Which of 11 crystals that contain boron has a density of 6.1 g/cm³, within 0.1 g/cm³? To answer this, the density was calculated for one candidate at a time with PBE in VASP 6.6.1. The table that follows gives the mean atomic mass of each candidate, known in advance.

```
candidate          mean atomic mass (u)
Al3B5P4N4 (Cm)                       20
Al2BN3 (Cmc2_1)                      18
Y2B (R-3m)                           63
In3B5As8 (Pm)                        62
AlB5P5N (P31m)                       21
B2SbN3 (Cm)                          31
GaInBN3 (Cm)                         40
FeCo2SnB (P4/mmm)                    61
NaBe2BO3F2 (R32)                     15
ScB3N4 (Cm)                          17
YMg2B6 (Cmmm)                        22
```

Since, for crystals that contain boron, a higher mean atomic mass has mostly been found together with a higher density, this trend served as a guide for the choice. First in line is AlB5P5N, yielding 2.9 g/cm³. Since the value falls short, a candidate with a higher mean atomic mass comes next. That is FeCo2SnB (61 u), which gives 8.6 g/cm³. From a straight line through the two most recent results, the target corresponds to a mean atomic mass of roughly 43 u. The nearest remaining candidate, GaInBN3 (40 u), gives 6.1 g/cm³. The search thus ends with this crystal, which meets the target within the tolerance.